Using GPAW with GLLB-SC, we search for the biaxial strain in the (001) plane at which VAsO5 (P-1) has a band gap of 2.80 eV, to within 0.01 eV. The geometries used here come from an earlier relaxation with PBE+D3(BJ). Runs can be done at 0, +1, +2 and +3 %, but not at any setting in between or beyond.

The search begins at 0 %, with a result of 2.91 eV.

The value from the first run, taken at one end of the settings, is too high. Settings on one side are all that is left to try. Next comes +2 %, giving 2.80 eV.

This result is close enough, so no further runs are needed.